A target net spin moment per atom among crystals that contain cobalt

Which of 12 crystals that contain cobalt has a net spin moment per atom of 0.793 μB, within 0.040 μB? We calculate net spin moment per atom for one candidate at a time, at the LDA level with GPAW. Crystal structures were relaxed beforehand with PBE. From earlier calculations, the density of states near the Fermi level of every candidate is already known and is given in the following table.

| candidate | DOS within 0.2 eV of the Fermi level (states/eV per atom) |
|---|---|
| Co2NiCu (P-6m2) | 0.991 |
| TiCoNiAg (P4mm) | 0.362 |
| Co3Ir (Pmm2) | 1.239 |
| CoCu (R-3m) | 1.064 |
| CoNiSi2 (Pmm2) | 0.488 |
| CoCu6Pt (P-6m2) | 0.840 |
| TiCoCuPd (P4mm) | 0.452 |
| CoNiSn2 (P4/mmm) | 0.757 |
| Co3RuSi4 (R3) | 0.747 |
| Li2MnCoAs2 (P-4m2) | 0.734 |
| Hf2CoPt3Si4 (P-4m2) | 0.634 |
| CoCuSe2 (P3m1) | 0.969 |

Earlier results for crystals that contain cobalt indicate that those with a higher density of states near the Fermi level mostly have a larger net spin moment per atom, which is used to guide the search.

First in line is TiCoNiAg, with a net spin moment per atom of 0.000 μB. Next is CoCu6Pt, whose density of states near the Fermi level of 0.840 states/eV per atom is higher. Its result is 0.189 μB. A higher density of states near the Fermi level is needed, and CoCu (1.064 states/eV per atom) is calculated next, returning 0.773 μB. Matching the target of 0.793 μB, this crystal is the one sought, found after three runs.